Among 9 crystals that contain germanium, one with an elastic constant C33 of 48.02 GPa, within 10.00 GPa, is sought. Candidates are calculated one at a time with PET-OMAD-S+D3(BJ) in UPET 0.3.1.

Each candidate's formation energy is known from earlier calculations and appears in the following table.

```
candidate,structure,formation energy (eV/atom)
In4GeSb2Te,I-42m,-0.0111
In4GeBi2Te,I-42m,0.0625
ZnGeN2,R3m,-0.2110
Ge3Sn3N8,P-6,-0.0407
Ru4Si3Ge,R3,-0.6837
Hf3Ge3N8,R-3m,-0.9261
MgGeN2,I-42d,-0.7718
Si5GeC4,I-4,-0.0378
In4GeP2Te,I-42m,-0.0727
```

Earlier results for crystals that contain germanium show that those with a higher formation energy mostly have a lower elastic constant C33, and this guides the choice.

1. The search starts with Hf3Ge3N8, which gives 446.50 GPa.
2. Since the value is too high, In4GeBi2Te follows, with its higher formation energy of 0.0625 eV/atom. The result is 52.42 GPa.

Its result matches the target of 48.02 GPa within the tolerance, and the search stops after two runs.